The aim was to find the share of Mo replaced by W at which the mean nearest-neighbour distance of MoS2 (single layer) reached 2.3932 Å, within 0.0005 Å. This was determined by calculations with PET-OMAD-S+D3(BJ) in UPET. No settings other than 0, 25, 50, 75 and 100 % could be used for the runs.

The search began at 0 %, where the result was 2.3829 Å.

Because the opening run sat at an extreme of the range and its result fell short of the target, the search continued from the one side left open. Setting 50 % was tried next and yielded 2.3859 Å.

Although the previous step moved towards the target, it fell short, and a run at 75 % followed. The result was 2.3897 Å.

From a linear estimate based on the last two runs, the target was expected at about 98 %. The next run, at 100 %, gave 2.3931 Å.

This met the target of 2.3932 Å within the tolerance, and no further runs were made.